At which biaxial strain in the (001) plane does the mean nearest-neighbour distance of NiPtW2 (Pmmm) reach 2.6014 Å, within 0.0008 Å? We answer this with PBEsol calculations in VASP. Keep in mind that runs can be done at 0, +0.5, +1 and +1.5 % and nowhere in between.

The search begins at 0 %, which gives 2.6067 Å.

The first result, taken at an end of the range, was too high. That leaves settings on one side only, so we go on with +0.5 %, which yields 2.6016 Å.

The result is within the tolerance, so no more runs are needed. The search took two runs.